The task is to pick out, from 11 films with (001) faces, a crystal whose electron affinity is 0.6 eV within 0.1 eV. Candidates are run one after another with r2SCAN in GPAW 26.7.0. Table of band gaps for the candidates, taken from earlier calculations:

```
candidate,crystal structure,film,band gap (eV)
LiBr(001),rock salt,13.8 Å,5.7
Si3Sn(001),Cmcm,"6.0 Å, H-capped",1.7
MgO(001),rock salt,4.2 Å,4.0
GaAs(001),Pa-3,7.1 Å,1.6
SnS2(001),Fd-3m,10.5 Å,1.2
BaSe(001),rock salt,13.3 Å,2.3
NaH(001),rock salt,21.5 Å,3.8
Si(001),Ia-3,"13.3 Å, H-capped",0.3
NaReO4(001),I4_1/a,11.5 Å,3.8
CsGaS2(001),C2/c,5.5 Å,3.4
NbInO4(001),P2/c,10.3 Å,3.1
```

Guide for the search: among films with (001) faces, the band gap and the electron affinity have mostly moved in opposite directions in earlier results, a larger band gap going with a smaller electron affinity.

Run 1: BaSe(001), with an electron affinity of 2.1 eV. That is above the target. Moved to a larger band gap with NaH(001), at 3.8 eV. Result: 0.6 eV. This is the crystal sought (target 0.6 eV). Search stopped after two runs.